I wanted to know at which biaxial strain in the (0001) plane the band gap of MgZnO2 (R-3m) reaches 2.79 eV, within 0.01 eV. I answered this with calculations using PBEsol in VASP 6.6.1. The answer has to come from runs at -4.5, -3, -1.5 and 0 %, as I cannot run at any other setting.

My first run was at 0 %, and the result is 2.55 eV. The first run was at an extreme setting and gave a value that was too low. Only settings on one side of it remain, so I continued with −3 %, which gives 2.72 eV. A straight line through the two latest runs points to about −4.2 %. The nearest available setting is −4.5 %, where I obtained 2.79 eV. The result meets the target of 2.79 eV within the tolerance, so the search ends after three runs.